Zr2SiGeO8 (I-4): biaxial strain in the (001) plane required for a target mean nearest-neighbour distance

The task is to find the biaxial strain in the (001) plane that brings the mean nearest-neighbour distance of Zr2SiGeO8 (I-4) to 1.741 Å, within 0.002 Å, with rigid-ion Morse calculations in LAMMPS 22 Jul 2025. No settings other than -3, -2, -1 and 0 % were accessible to the calculations.

At 0 %, the first run yields 1.771 Å. The value so far is too high. Since stretching a crystal usually moves its atoms apart, the next setting is −2 %, which gives 1.750 Å.

A linear estimate from the last two runs puts the target near −2.9 %. The closest setting available is −3 %, which gives 1.740 Å. This falls within the tolerance, which concludes the search.

The table below summarizes every run, arranged in the sequence in which it was performed.

```
strain (%),mean nearest-neighbour distance (Å)
0,1.771
-2,1.750
-3,1.740
```